Which biaxial strain in the (110) plane gives CuCl (zinc blende) a volume per atom of 18.968 Å³, within 0.010 Å³? Each run is a PBEsol calculation in SIESTA. Runs are limited to -1.5, -0.75, 0 and +0.75 %.

First run at 0 %: 18.926 Å³.

The last result is too low, and stretching a crystal usually gives it more volume. The next run therefore uses +0.75 % and gives 18.998 Å³.

Neither 0 % nor +0.75 % gives a result within the tolerance, although the target of 18.968 Å³ lies between them and no setting lies between the two. The nearer result comes from +0.75 %: 18.998 Å³. Interpolating linearly gives roughly +0.44 % for the setting that would hit the target.